Which of 10 aluminium vacancies has a defect formation energy of 11.537 eV, within 0.300 eV? This is answered by calculating the defect formation energy of one candidate at a time, with PBE in VASP 6.6.1. The table below lists the maximum shift of a host atom of each candidate, taken from earlier calculations.

```
candidate   crystal structure                                                                  defect  max. shift of a host atom (Å)
Al2GaN3                    R3                              Al vacancy (site 1 of 2), cell of 47 atoms                          0.245
Al4CuIrRu2               Pmmm                    Al vacancy (next to 4 Cu and 4 Ru), cell of 31 atoms                          0.146
Ti4Al7Pt                 Pmmm                              Al vacancy (site 2 of 5), cell of 23 atoms                          0.071
YAlIn2N4                 P3m1  Al vacancy, +1.5% biaxial strain in the (0001) plane, cell of 31 atoms                          0.427
TiAl10Mo                 P312                              Al vacancy (site 3 of 5), cell of 35 atoms                          0.129
AlGa3AsP3                 R3m                                            Al vacancy, cell of 31 atoms                          0.316
Al2In3P5                  R3m                              Al vacancy (site 2 of 2), cell of 29 atoms                          0.378
YScAlN3                  P3m1                                            Al vacancy, cell of 23 atoms                          0.161
SrCaAl2O6              P4/mmm                                            Al vacancy, cell of 29 atoms                          0.797
AlIn3AsP3                 R3m                                            Al vacancy, cell of 31 atoms                          0.338
```

For aluminium vacancies, the maximum shift of a host atom and the defect formation energy have mostly risen together in earlier results. Those with a larger maximum shift of a host atom tend to have a higher defect formation energy, and this guides the choice.

1. First, the Al vacancy in Al2In3P5 is calculated. Its defect formation energy is 4.746 eV.
2. To bring the result up, the search picks a crystal with a larger maximum shift of a host atom: the Al vacancy in SrCaAl2O6 (0.797 Å). It gives 11.703 eV.

This is the crystal that was looked for, found after two runs.